The target is a formation energy of -2.56 eV/atom, within 0.09 eV/atom. The candidates are 14 crystals of four elements. One candidate at a time is calculated with PBE in Quantum ESPRESSO.

The mean atomic mass of each candidate is already known. The table lists it.

```
candidate,structure,mean atomic mass (u)
ZrHfIn3Au3,Fmm2,151
Sr2Zr2GaIr4,C2/m,133
Sr2VMnO6,P4/mmm,38
Al2In3Sb3As2,Imm2,91
Y2ScAlN4,R3m,38
Sr2MnCrO6,P4/mmm,38
TaNbSiC,R3m,78
Au3Pb2Sb3O8,R32,94
LaCoNiGe2,P4/nmm,80
YAlGaN3,Cc,38
Cs2InAuI6,P4/mmm,134
AlIn4AsP4,Imm2,69
AlGaSb2N4,Pm,50
SiGeSn2O8,I-4,39
```

For crystals of four elements, the mean atomic mass and the formation energy tend to rise together. A higher mean atomic mass usually means a higher formation energy. The search uses this pattern. First, Al2In3Sb3As2 is calculated. It gives -0.18 eV/atom. The value is too high. The search moves to a lower mean atomic mass. For Sr2VMnO6, with 38 u, the result is -2.53 eV/atom. With this result the search is complete after two runs. This crystal is the answer.